The question is which of 12 phosphorus-doped crystals reaches a substitution energy of 3.783 eV, within 0.100 eV. Candidates are calculated one after another using r2SCAN in the unnamed plane-wave code.

Change in volume per atom of each candidate, from earlier calculations:

```
candidate,crystal structure,defect,change in volume (%)
PbSbS2Br,C2/m,"P-doped, cell of 30 atoms",-0.49
Cu4O3,I4_1/amd,"P-doped, cell of 28 atoms",4.90
Ca2Ga2O5,Ima2,"P-doped, cell of 36 atoms",6.51
KCSN,Pbcm,"P-doped, cell of 32 atoms",4.40
In2SeS2,I4_1md,"P-doped, cell of 40 atoms",0.96
ZnHgS2,P3m1,"P-doped, cell of 36 atoms",-0.06
ScAlGa4N6,Cm,"P-doped, cell of 36 atoms",3.52
MgZn2Cd2S5,R3m,"P-doped, cell of 40 atoms",0.48
HgSe,zinc blende,"P-doped, cell of 54 atoms",-0.72
Ti5Se4,I4/m,"P-doped, cell of 27 atoms",-0.17
AlAs,wurtzite,"P-doped, cell of 48 atoms",-0.45
Si2Ge2SnC,P3m1,"P-doped, −2% biaxial strain in the (0001) plane, cell of 24 atoms",-0.18
```

Guide for the choice: in earlier results for phosphorus-doped crystals, change in volume per atom and substitution energy mostly rise together, a larger change in volume per atom with a higher substitution energy. P-doped HgSe is calculated first and gives 1.293 eV. That is below the target, so the next candidate should have a larger change in volume per atom: P-doped In2SeS2, whose change in volume per atom is 0.96 %. It gives 2.223 eV. A straight line through the last two results puts the target at a change in volume per atom of about 3.78 %. Of those left, P-doped ScAlGa4N6 comes nearest (3.52 %) and gives 3.778 eV. Close enough to 3.783 eV, so this crystal is the one looked for.